**Search over biaxial strain in the (010) plane for a target mean nearest-neighbour distance in FeNi6Pt (Pmm2)**

Below, the biaxial strain in the (010) plane is varied for FeNi6Pt (Pmm2) until its mean nearest-neighbour distance lies within 0.0008 Å of 2.5091 Å. The calculations were done in MACE 0.3.16 with MACE-MPA-0. Keep in mind that runs exist for -1, 0, +1 and +2 % only.

We start at 0 %, which gives 2.5114 Å. That is too high, and one run alone does not show which way to go, so a second run is made at +2 %. It gives 2.4957 Å. With the target somewhere between the results at 0 % and +2 %, the next run goes to +1 % and gives 2.5086 Å. This meets the target within the tolerance. In total the search took three runs.